Setting the volume per atom of WO3 (Cmcm) by varying the biaxial strain in the (010) plane

At which biaxial strain in the (010) plane does the volume per atom of WO3 (Cmcm) come to 14.19 Å³, within 0.02 Å³? This question is answered here with PET-OMAD-S calculations in UPET 0.3.1. Only the settings 0, +0.8, +1.6 and +2.4 % were available for the runs.

The first run, at 0 %, gives 13.96 Å³.

Physics gives a clear hint here: stretching a crystal usually gives it more volume. With the value too low, the next setting to try was +1.6 %, and it produced 14.19 Å³.

This is close enough to the target of 14.19 Å³, so the search ended after two runs.